Screening films that contain antimony by ionisation energy

Which of 14 films that contain antimony has an ionisation energy of 3.0 eV, within 0.1 eV? This is found by calculations with r2SCAN in VASP, one candidate at a time. For the structures, an earlier relaxation with PBE was used.

Earlier calculations give the following values of band gap for the candidates.

| candidate | crystal structure | film | band gap (eV) |
|---|---|---|---|
| AlInSbAs(11-20) | R3m | 8.8 Å | 1.21 |
| AlGaSbAs(11-20) | P3m1 | 8.4 Å | 1.28 |
| Al4InSb5(11-20) | R3m | 4.5 Å | 1.63 |
| AlIn2SbAs2(11-20) | P3m1 | 8.7 Å | 1.27 |
| Ga2SbP(110) | – | 9 Å, P at the surface | 0.52 |
| LiSbSe2(010) | Cm | 11.4 Å | 0.83 |
| PbSb2O6(11-20) | P-31m | 8.1 Å | 2.65 |
| Al5SbAs3P(010) | Imm2 | 4.1 Å | 1.65 |
| Al3Sb2P(100) | I-4m2 | 10.6 Å | 0.65 |
| Li3Sb(0001) | P6_3/mmc | 16.7 Å | 1.06 |
| GaSb(110) | zinc blende | 13.2 Å | 0.61 |
| Ba2AgSb(110) | Heusler | 14.8 Å | 0.45 |
| BSb(110) | – | 8 Å, Sb at the surface | 0.43 |
| Al2Ga2BiSb2As(11-20) | – | 9 Å, As at the surface | 0.89 |

Earlier results for films that contain antimony show that those with a larger band gap mostly have a higher ionisation energy. This is used to guide the choice. The first choice is AlGaSbAs(11-20), with a result of 5.2 eV. Too high a value is found. Next comes Ba2AgSb(110), whose band gap is smaller, at 0.45 eV. The result is 3.0 eV. With this crystal, the search is complete after two runs.